# Target Debye temperature in crystals of space group C2/m

Search among 10 crystals of space group C2/m for a Debye temperature of 660 K (tolerance 10 K). Each candidate run separately, PET-OMat-S in UPET. From earlier calculations, volume per atom is already available for each candidate:

```
candidate    volume per atom (Å³)
Al3NiPtRu                  13.428
NbW6                       16.421
Si4Sn                      22.989
Na4PdPtAs4                 22.953
Ni2Pt2W                    13.716
Y2Al4GaInN8                10.763
NiSnP2O8                   11.679
YScN2                      13.178
Co2PtIr                    13.306
TiV2WO8                    11.148
```

Earlier results for crystals of space group C2/m show that a larger volume per atom mostly goes with a lower Debye temperature. This guides the choice of candidates here.

First candidate: Na4PdPtAs4. Debye temperature: 184 K.

Below target, so smaller volume per atom next: Y2Al4GaInN8, volume per atom 10.763 Å³, gives 659 K.

Accepted as the crystal looked for. Total: two runs.